# Biaxial strain in the (001) plane as a control on the minimum direct gap of YSc2InN4 (P4/mmm)

We ask at which biaxial strain in the (001) plane the minimum direct gap of YSc2InN4 (P4/mmm) reaches 0.882 eV, within 0.020 eV, and answer this with r2SCAN calculations in VASP. It should be kept in mind that the calculations were restricted to -1, 0, +1 and +2 %.

The search opens with a run at +2 %, which gives 0.508 eV. Starting from an end setting, the search obtained a value below the target, so only settings on the opposite side remain under consideration. Of these, +1 % is taken next and gives 0.656 eV. That moved toward the target without reaching it. Continuing in the same direction to -1 % gives 0.883 eV. With the result now inside the tolerance, the search ends. It required three runs in all. Between the calculated points, exactly 0.882 eV corresponds to roughly -0.99 %.